The goal is a volume per atom of 24.72 Å³ for PbS (rock salt), with a tolerance of 0.08 Å³, and the setting we vary is the pressure. Each run is an LDA calculation in Quantum ESPRESSO. Runs exist for 0, 1, 2 and 3 GPa. Those are the only settings we can pick from.

We start at 1 GPa and get 24.50 Å³.

The value so far is too low. We know that pressure lowers the volume per atom, so the next setting should lie on the side that corrects this. That points to 0 GPa, which gives 24.90 Å³. The search ends without a match. Settings 0 GPa and 1 GPa are neighbours, and the target of 24.72 Å³ lies between their results, but neither result is within the tolerance. The closer of the two is 0 GPa, at 24.90 Å³. Drawing a straight line between the two results, the target would be reached at about 0.5 GPa.